Goal: find the share of In replaced by Ga at which the lattice parameter c of ZnIn2Te4 (I-4) equals 6.0310 Å to within 0.0080 Å. Method: PBEsol calculations in SIESTA. Runs can be done at 0, 25, 50, 75 and 100 %, and at no other setting.

Run 1 is at 25 % and gives 6.0898 Å. The result is too high, and one point does not give a direction. A second run at 0 % gives 6.1464 Å.

A linear estimate from the last two runs puts the target near 51 %. We use the closest available setting, 50 %. It gives 6.0363 Å. This result is within the tolerance, and the search ends after three runs.